The aim of this search is to find the share of Ni replaced by Cu at which the volume per atom of Ni (fcc) reaches 11.9 Å³, within 0.1 Å³. Each setting is checked by a calculation with PBE in VASP. No runs can be made between the listed settings, which are 0, 25, 50, 75 and 100 %.

The first run, at 50 %, gives 11.4 Å³. This is too low, and a single run does not show which way the setting should move, so a second run follows at 25 %. It gives 11.1 Å³. The linear estimate from the last two runs is about 92 %. Taking the nearest available setting, 100 %, the calculation gives 12.0 Å³. This result lies within the tolerance around the target of 11.9 Å³, so the search stops here after three runs.